Which of the nitrogen-doped crystals that contain oxygen reaches the wanted gap between filled and empty levels

This search goes through 9 nitrogen-doped crystals that contain oxygen to find a gap between filled and empty levels of 0.152 eV, within 0.010 eV. One candidate is calculated at a time, using LDA in the unnamed plane-wave code. Earlier calculations give the distance to the site's neighbours for each candidate, as listed below.

| candidate | crystal structure | defect | mean distance to neighbours (Å) |
|---|---|---|---|
| Cs2RbTaO8 | I-42m | N-doped, cell of 24 atoms | 1.3555 |
| ZrGeO4 | F222 | N-doped, +1.5% biaxial strain in the (110) plane, cell of 30 atoms | 1.9970 |
| LaYO3 | P-3m1 | N-doped, cell of 30 atoms | 2.2561 |
| La2O3 | C2/m | N-doped, −2.4% biaxial strain in the (10-10) plane, cell of 40 atoms | 2.3877 |
| ZrTi2Pb3O9 | Cm | N-doped, cell of 30 atoms | 2.1187 |
| ZrO2 | P4_2/nmc | N-doped, cell of 24 atoms | 2.4301 |
| SiO2 | P4_2/mnm | N-doped, cell of 24 atoms | 1.7862 |
| LiNbO2 | P6_3/mmc | N-doped, cell of 32 atoms | 2.0653 |
| In2O3 | Pbcn | N-doped, cell of 40 atoms | 2.2073 |

Earlier results for nitrogen-doped crystals that contain oxygen show that those with a larger distance to the site's neighbours mostly have a smaller gap between filled and empty levels. This guides the choice of the next candidate.

1. The first candidate is N-doped In2O3. Its gap between filled and empty levels comes out as 0.309 eV.
2. Since the value is too high, N-doped La2O3 is chosen next for its larger distance to the site's neighbours, 2.3877 Å. It gives 0.152 eV.

This crystal is the one that was looked for, and the search ends after two runs.